Goal: find the strain along [0001] under uniaxial stress that gives Sn4TeSe4S3 (P3m1) a density of 5.39 g/cm³, to within 0.01 g/cm³. Method: rev-vdW-DF2 in VASP 6.6.1. The available settings are -3, -1.5, 0, +1.5 and +3 %. No other values can be run.

Starting at 0 % gives 5.46 g/cm³. The value so far is too high. Since stretching a crystal usually lowers its density, the next setting is +1.5 %. It gives 5.40 g/cm³. This is within the tolerance. The search ends after two runs.